Goal: find the biaxial strain in the (0001) plane at which the density of Na6BiP (R-3m) is 3.090 g/cm³, give or take 0.010 g/cm³. The calculations are done with PBEsol in GPAW. The available settings are 0, +1.2, +2.4 and +3.6 %, and no others can be run.

At 0 %, the first calculation gives 3.236 g/cm³.

The value so far is too high. Since stretching a crystal usually lowers its density, the next setting to try is +1.2 %, and it gives 3.164 g/cm³.

Drawing a straight line through the last two results puts the target near +2.4 %. We run the closest setting, +2.4 %, and get 3.094 g/cm³.

With that, the result is inside the tolerance and no further runs are needed.